## Screening crystals that contain hydrogen for a given band gap

Which of 12 crystals that contain hydrogen has a band gap of 1.5 eV, within 0.3 eV? I calculate the band gap one candidate at a time with WC in Quantum ESPRESSO 7.5. I used structures that had already been relaxed with PBEsol. Each candidate's mean atomic mass is known in advance. The table gives it.

| candidate | mean atomic mass (u) |
|---|---|
| Ca3ReH7 (P6_3/mmc) | 28 |
| Sr3ReH7 (P6_3/mmc) | 41 |
| Mg3ReH7 (P6_3/mmc) | 24 |
| Na2ScH4ClO4 (P4/nmm) | 16 |
| Ba3ReH7 (P6_3/mmc) | 55 |
| Na2InH4ClO4 (P4/nmm) | 22 |
| KHF2 (R-3m) | 20 |
| BaPbH6 (R-3m) | 44 |
| NaHF2 (R-3m) | 15 |
| LiHF2 (R-3m) | 11 |
| Ba2ZnH6 (I4/mmm) | 38 |
| YZrHCl (R3m) | 54 |

Among crystals that contain hydrogen, a higher mean atomic mass has mostly gone with a smaller band gap in earlier results. This guides which candidate I try next.

The search begins with Sr3ReH7, with a band gap of 0.8 eV. Too low. I pick Ba2ZnH6, with a lower mean atomic mass of 38 u, and get 1.5 eV. The result is close enough to 1.5 eV. I take this crystal as the answer.